At which pressure does the volume per atom of SrHfO3 (cubic perovskite) reach 12.821 Å³, within 0.030 Å³? Runs with LDA in SIESTA answer this. Runs are restricted to 0, 3, 6 and 9 GPa, and the search is confined to these settings.

The search begins at 3 GPa, with a result of 13.169 Å³.

It is known that pressure lowers the volume per atom. Because the current value is too high, the next run used 9 GPa and obtained 12.806 Å³.

That result is within the tolerance, and the search stops after two runs.

By interpolation between runs, the exact value 12.821 Å³ corresponds to about 8.75 GPa.